## A search over the biaxial strain in the (001) plane for a target Drude plasma energy in Ca (fcc)

The aim is a Drude plasma energy of 4.002 eV for Ca (fcc), within 0.020 eV, by changing the biaxial strain in the (001) plane. Each setting was calculated with PBEsol, using the unnamed code. Keep in mind that we can only run the calculations at -4.5, -3, -1.5 and 0 %, so the answer has to be one of those settings.

At -4.5 %, the starting point, the result is 3.738 eV. Starting at an extreme setting has a useful consequence here: the value was too low, so every remaining candidate lies on the same side. The next run used -1.5 % and returned 4.005 eV. That is within the tolerance, so the search stops here. To hit 4.002 eV exactly, interpolation between the runs suggests a setting near -1.53 %.